This brief looks for the strain along [100] under uniaxial stress at which Zn4Cu (C2/m) has a density of 7.714 g/cm³, to within 0.005 g/cm³. The calculations use MACE-MPA-0 and are run with MACE. For reference, the available settings are 0, +1, +2 and +3 %, and no others.

We begin at +3 %, which gives 7.643 g/cm³. It is known that stretching a crystal usually lowers its density. With the current value too low, the next setting to try is +2 %, which yields 7.674 g/cm³.

A straight line through the last two runs reaches the target at about +0.7 %. The nearest available setting is +1 %, which gives 7.703 g/cm³. The target is still ahead in the same direction. A run at 0 % gives 7.730 g/cm³. Neither 0 % nor +1 % gives a result within the tolerance, although the target of 7.714 g/cm³ lies between them and they are neighbours. The closer of the two is +1 %, at 7.703 g/cm³. Linear interpolation puts the target at about +0.6 %.